The task is to find, among 9 crystals that contain silicon, one whose band gap is 0.80 eV to within 0.20 eV. Each candidate is calculated in turn with TPSS in VASP. The structures were not relaxed with the same method: that step was done earlier with r2SCAN. We already know the mean atomic mass of all candidates:

```
candidate   structure  mean atomic mass (u)
ZrTi6TaSi8       Pmm2                  49.0
VSiC2            P3m1                  25.8
Si7PbC8            Pm                  31.2
SiO2           P3_221                  20.0
Mg4TiSiO8        P3m1                  21.5
ZrSiC2           P3m1                  35.8
SiGeO4           Cmmm                  27.5
MoSi            P2_13                  62.0
ZrTi6PtSi8         Pm                  49.9
```

Earlier calculations on crystals that contain silicon show that the band gap mostly decreases as the mean atomic mass increases. This rule, which we apply only to crystals that contain silicon, guides the choice.

Starting with SiO2, we find a band gap of 6.25 eV. The result is above the target. The next candidate should have a higher mean atomic mass, so we take ZrTi6PtSi8 (49.9 u) and obtain 0.00 eV. A straight line through the last two results puts the target at a mean atomic mass of about 46.1 u. Of the remaining crystals, ZrTi6TaSi8 comes nearest (49.0 u), and it gives 0.00 eV. The result is below the target. The next candidate should have a lower mean atomic mass, so we take Si7PbC8 (31.2 u) and obtain 0.90 eV. This is the crystal we were looking for, so the search ends after four runs.